The search looks for the strain along [010] under uniaxial stress that brings the band gap of Ca3GeS (Imma) to 0.55 eV within 0.01 eV, using PBEsol calculations in the unnamed code. Each run must use one of the following settings: -4.5, -3, -1.5 and 0 %.

The first run, at -3 %, gives 0.51 eV.

The value is too low. With only one run the direction is unknown, so the next run probes -1.5 % and gives 0.55 eV. That is close enough to 0.55 eV, and no further runs are made.